Using Stillinger-Weber in LAMMPS 22 Jul 2025, we look for the biaxial strain in the (001) plane that gives Zn2Cd2Te2SeS (Amm2) a volume per atom of 26.89 Å³, within 0.04 Å³. Calculations are available only at the following settings: -2.4, -1.6, -0.8 and 0 %.

Starting at −2.4 %, we find 26.59 Å³. It helps here to recall that stretching a crystal usually gives it more volume. The value obtained so far is too low, so the next run uses −0.8 %, on the side this indicates, and yields 26.99 Å³. Between the results at −2.4 % and −0.8 % lies the target, so we calculate next at −1.6 %, which lies between them, and find 26.78 Å³. Neither −1.6 % nor −0.8 % gives a result within the tolerance, although the target of 26.89 Å³ lies between them and they are neighbours among the available settings. Of the two, −0.8 % is closer, at 26.99 Å³. Drawing a straight line between the two results, one reaches the target at about −1.18 %.